We have 14 crystals of space group R3m and want one with a volume per atom of 11.6 Å³, give or take 0.8 Å³. The volume per atom is obtained from r2SCAN calculations in the unnamed plane-wave code, for one candidate after another.

The candidates and their known mean atomic masses are as follows.

| candidate | mean atomic mass (u) |
|---|---|
| Al2Ga2InSb5 | 92 |
| Ca2LiPt | 71 |
| LiTlIBr | 105 |
| ZrTiGe | 71 |
| CdHgTeSe | 130 |
| Cs4NaLiCo2F12 | 45 |
| Cd3Hg2Se2S3 | 99 |
| BeCd4Te4Se | 105 |
| MgTe | 76 |
| Hf2CO | 96 |
| Cu2HN | 36 |
| Al2Ga3Sb5 | 87 |
| In4CdAs4S | 90 |
| ZrWSiN | 79 |

The choice is guided by what earlier results show for crystals of space group R3m, namely that a higher mean atomic mass mostly comes with a larger volume per atom.

1. For the first candidate, Al2Ga2InSb5, the calculation gives 30.3 Å³.
2. That is too high, so next we take a crystal with a lower mean atomic mass: Cu2HN, whose mean atomic mass is 36 u. It gives 9.6 Å³.
3. Fitting a straight line to the last two results gives a mean atomic mass of about 41 u for the target. The best match left is Cs4NaLiCo2F12, with 45 u, and it gives 16.4 Å³.

It is worth recording where this search finishes. The bounds on the mean atomic mass are 36 u and 45 u, fixed by the results so far and by the guiding rule, and no untried crystal falls between them. The best we managed was 9.6 Å³, for Cu2HN, after three runs in total.